Exercise: which of 14 crystals of space group Pnma has a band gap of 1.289 eV, within 0.200 eV? The band gap is calculated with r2SCAN in the unnamed plane-wave code, one candidate at a time.

From earlier calculations, each candidate has a known formation energy. The table gives them.

\begin{tabular}{lr}
\hline
candidate & formation energy (eV/atom) \\
\hline
VSi & -0.42 \\
CsGeBr3 & -1.31 \\
Na3PO4 & -2.35 \\
SrHfO3 & -3.65 \\
Ba2SnO4 & -2.46 \\
BaZrS3 & -2.17 \\
Ba2GeO4 & -2.72 \\
YScO3 & -3.87 \\
Ba2SiO4 & -3.26 \\
ZrS2 & -1.67 \\
LuTa3O9 & -3.27 \\
TiSiGe & -0.26 \\
LiTaO3 & -2.84 \\
AgSbSe & -0.13 \\
\hline
\end{tabular}

Among crystals of space group Pnma, a higher formation energy mostly goes with a smaller band gap. This is known from earlier results, and it guides our choice. For Na3PO4, the first candidate, we get 4.511 eV. The value exceeds the target. Next is VSi, with a higher formation energy, namely -0.42 eV/atom. The calculation gives 0.000 eV. A straight line through the last two results puts the target at a formation energy of about -0.97 eV/atom. Of the crystals left, CsGeBr3 comes nearest, with -1.31 eV/atom. It gives 2.888 eV. The results so far and the search rule place the wanted formation energy between -1.31 eV/atom and -0.42 eV/atom. None of the untried candidates has a formation energy in that range. The closest result was that of VSi, at 0.000 eV. The search ends here after three runs.